The aim is to find a crystal among 10 crystals that contain germanium whose Fermi velocity is 6.120 ×10⁵ m/s, accurate to 0.200 ×10⁵ m/s. Candidates are run one at a time with LDA in Quantum ESPRESSO. For the structures, we used geometries relaxed with PBE. The following table lists the candidates together with their mean atomic mass, known beforehand.

| candidate | structure | mean atomic mass (u) |
|---|---|---|
| FeCo2Ge | Heusler | 61.6 |
| MoSiGe | I4mm | 65.6 |
| SiGe2Pb | R3m | 95.1 |
| GePb | zinc blende | 139.9 |
| Si2GeC | P-4m2 | 35.2 |
| Ti2Ge | R-3m | 56.1 |
| GeSn2C | P3m1 | 80.5 |
| CoPdSiGe | P4mm | 66.5 |
| Ge3C | P3m1 | 57.5 |
| GeSn | NiAs type | 95.7 |

Earlier results for crystals that contain germanium show that those with a higher mean atomic mass mostly have a higher Fermi velocity, which guides the choice.

1. A first calculation, for GeSn, yields a Fermi velocity of 9.188 ×10⁵ m/s.
2. Since the value is too high, a crystal with a lower mean atomic mass comes next. That is Ge3C, at 57.5 u, and it yields 4.494 ×10⁵ m/s.
3. From a straight line through the last two results, the mean atomic mass we want is about 70.7 u. The nearest remaining candidate is CoPdSiGe (66.5 u), giving 3.569 ×10⁵ m/s.
4. For CoPdSiGe, the result moves away from the target, which the rule of thumb did not lead us to expect. Other factors besides the mean atomic mass must play a part, so the search goes on. Since the value is too low, a crystal with a higher mean atomic mass comes next. That is SiGe2Pb, at 95.1 u, and it yields 6.189 ×10⁵ m/s.

This is the crystal we were looking for, so the search ends here.